Target: a longitudinal speed of sound of 4.735 km/s (within 0.100 km/s) among 15 crystals of three elements. Candidates are calculated one at a time with PET-OMat-S using UPET 0.3.1.

Known volume per atom of the candidates, from earlier calculations:

```
candidate     structure  volume per atom (Å³)
VGeO4              Cmmm                10.041
LiAuI2              R3m                33.985
Al3AsP2           I-4m2                21.720
Ta2NiO6             P-1                12.917
HfNiSn     half-Heusler                18.944
RuWO5              Pmma                11.822
TaFeO4             Cmcm                13.467
Al2Ni2Ag           R-3m                13.848
Zr3CN2         P6_3/mmc                12.469
Ni3PtW               Cm                12.706
Al2CuRu3          P-3m1                13.335
Ti2MnRh          P4/mmm                13.997
AlCo6P4           P-6m2                11.221
Ti2AlAg          P4/mmm                16.635
CaMg2As2          P-3m1                23.767
```

Among crystals of three elements, a larger volume per atom has mostly gone with a lower longitudinal speed of sound in earlier results. The choice of the next candidate relies on this, within crystals of three elements only. Al2Ni2Ag comes first and gives 5.241 km/s. The next candidate, Ti2AlAg, has a larger volume per atom of 16.635 Å³ and gives 5.489 km/s. Ti2AlAg goes against the expected trend and lands further from the target. The volume per atom alone does not decide, and the search goes on. The next candidate, HfNiSn, has a larger volume per atom of 18.944 Å³ and gives 4.767 km/s. The search stops here, since this crystal meets the target. Total: three runs.